Density of crystals of space group F-43m that contain oxygen: selection of a candidate

Which of 11 crystals of space group F-43m that contain oxygen has a density of 6.78 g/cm³, within 0.05 g/cm³? Candidates are calculated one at a time with PBE in VASP. The mean atomic mass of each candidate is already known and is listed below.

```
candidate,mean atomic mass (u)
SrLaNbZnO6,48.1
SrEuZrHfO6,60.5
YFeNi4O8,36.3
BaNaTiBiO6,51.3
SrTiSnPbO6,55.7
BaNaHfBiO6,64.4
BaNaZrBiO6,55.7
ZnCdRh4O8,51.2
LaTiAlPbO6,51.7
NaLaHfSnO6,55.5
HfMoPbO6,64.2
```

Among crystals of space group F-43m that contain oxygen, a higher mean atomic mass has mostly gone together with a higher density in earlier results, and the choice was made accordingly.

The search begins with HfMoPbO6, which gives 7.47 g/cm³. Too high a value calls for a lower mean atomic mass. The next candidate, NaLaHfSnO6 with 55.5 u, gives 6.75 g/cm³. The result matches the target of 6.78 g/cm³, so this is the crystal sought. The search took two runs.